Screening of point defects in crystals that contain phosphorus for a wanted defect formation energy

A defect formation energy of 3.6 eV, to within 0.2 eV, is the aim of a search among 13 point defects in crystals that contain phosphorus. Candidates are calculated one at a time with LDA in VASP.

Earlier calculations give the following values of the outward shift of the neighbours for the candidates.

```
candidate,crystal structure,defect,mean outward shift of neighbours (Å)
Al2In2As3P,R3m,"Al vacancy (next to 1 As and 3 P), cell of 31 atoms",-0.5
AlB3As2P2,R3m,"Al vacancy, cell of 31 atoms",-0.3
InBP2,R3m,"B-on-P antisite (3-fold site), cell of 28 atoms",-0.2
In5SbAs2P2,R3m,"P-on-As antisite (site 2 of 2), cell of 30 atoms",-0.1
Al4AsP3,Amm2,"P-on-As antisite, −1.2% biaxial strain in the (001) plane, cell of 32 atoms",-0.1
Ga3SbAsP,P3m1,"Ga vacancy (next to 1 As and 3 Sb), cell of 23 atoms",-0.4
GaInP2,P3m1,"In vacancy (site 1 of 2), cell of 31 atoms",-0.3
Hf3Si3P8,Imm2,"P vacancy (site 3 of 4), cell of 27 atoms",0.0
Ga3AsP2,I-4m2,"As vacancy, cell of 29 atoms",-0.4
AlGa2AsP2,P3m1,"P-on-As antisite, cell of 24 atoms",-0.1
In2Pt10AsP,Pmmm,"P-on-In antisite, cell of 28 atoms",0.0
Mg4P2Se,P4/mmm,"P vacancy, cell of 27 atoms",0.2
Al6Sb2As3P,Pmm2,"Sb vacancy (site 1 of 2), cell of 23 atoms",-0.3
```

Among point defects in crystals that contain phosphorus, a lower defect formation energy is mostly seen where the outward shift of the neighbours is larger, according to earlier results. This guides the selection.

1. As the first candidate, the P vacancy in Hf3Si3P8 is calculated, and its defect formation energy comes out as 0.2 eV.
2. As the value is too low, the Al vacancy in Al2In2As3P is calculated next, its outward shift of the neighbours being smaller at -0.5 Å. The result is 3.5 eV.

This crystal matches the target of 3.6 eV, and the search is stopped.